At which pressure does GePbO2 (Cm) have a minimum direct gap of 2.26 eV, within 0.02 eV? The calculations below, done with HSE06@PBE in GPAW 26.7.0, answer this. The crystal structures had been relaxed with rev-vdW-DF2 before these calculations. The available settings for runs are 0, 0.5, 1 and 2 GPa, and no others.

Starting at 0 GPa gives 2.51 eV.
With the first run at the limit of the range giving a value that was too high, every remaining setting lies on one side of it. Next in line was 1 GPa, which gave 2.31 eV.
The last step went the right way but not far enough, so the next run is at 2 GPa, further on. It gives 2.23 eV.
The search ends without a setting inside the tolerance. 1 GPa and 2 GPa are neighbours, and 2.26 eV falls between their results, yet both miss it. 2 GPa comes closest with 2.23 eV. Interpolating linearly between the two gives about 1.63 GPa for 2.26 eV.